**Target minimum direct gap among crystals of space group Cm**

The aim is to find, among 10 crystals of space group Cm, a crystal whose minimum direct gap is 1.065 eV within 0.080 eV. Each candidate is calculated in turn with PW91 in SIESTA. We list the formation energy of the candidates in the table below. The values are taken from earlier calculations.

| candidate | formation energy (eV/atom) |
|---|---|
| CdSn3O4 | -1.06 |
| Al4In2As5P | -0.45 |
| Ga4As3P | -0.38 |
| Mg3CdO4 | -2.27 |
| Zn3CdO4 | -1.37 |
| ScAl3O6 | -3.18 |
| Al4As3P | -0.59 |
| Rb2K2Se3S3 | -0.92 |
| ScGa3O6 | -2.30 |
| Al4Ga2As5P | -0.50 |

The choice of candidates is guided by earlier results for crystals of space group Cm. In these, the minimum direct gap is mostly smaller when the formation energy is higher.

Starting with Al4As3P, the result is 1.833 eV. This result is too high, so the next candidate should have a higher formation energy. It is Al4In2As5P, with a formation energy of -0.45 eV/atom, and gives 1.109 eV. With 1.109 eV, Al4In2As5P meets the target of 1.065 eV. The search took two runs.